For ZnSiN2 (P3m1), the biaxial strain in the (11-20) plane is sought at which the density amounts to 4.630 g/cm³, with a tolerance of 0.010 g/cm³. Calculations with PET-MAD-S 1.6 in UPET serve to find it. The settings open to calculation are restricted to 0, +1, +2 and +3 %.

A value of 4.833 g/cm³ results from the first run, at 0 %. Because the current result is too high and stretching a crystal usually lowers its density, the search proceeds to +1 %. The value found there is 4.764 g/cm³. From a straight line through the two most recent results, the target is expected at about +2.9 %. At +3 %, the closest setting available, 4.625 g/cm³ is obtained. This is within the tolerance, and the search ends.